Selecting a crystal from crystals of space group P3m1 by its Fermi velocity

To find the crystal among 16 crystals of space group P3m1 whose Fermi velocity is 3.96 ×10⁵ m/s, within 0.20 ×10⁵ m/s, the candidates were calculated one by one with VASP at the PBEsol level.

The mean atomic mass of every candidate is already known and is listed in the table below.

```
candidate  mean atomic mass (u)
CuAgAuSn                  121.8
NiAgPdSn                   97.9
Sn3C                       92.0
TaAlN2                     59.0
Fe2CoNi                    57.3
InAuPd2                   131.2
NbVN2                      43.0
B2SbN                      39.3
VMoN2                      43.7
Ni2PBr                     57.1
CoCuSnBi                  112.5
NbAlMo                     71.9
ZrMoN2                     53.8
ZrHfAsC                    89.2
HgSiBi2                   161.7
ZnCuS2                     48.3
```

For crystals of space group P3m1, earlier results indicate that a higher mean atomic mass usually goes together with a higher Fermi velocity. This helped in deciding which candidate to try.

The search begins with VMoN2, for which the calculation gives 2.35 ×10⁵ m/s. As this is too low, a crystal with a higher mean atomic mass was needed, so NbAlMo (mean atomic mass of 71.9 u) came next and gave 4.08 ×10⁵ m/s. That is within the tolerance, which identifies this crystal as the one being searched for.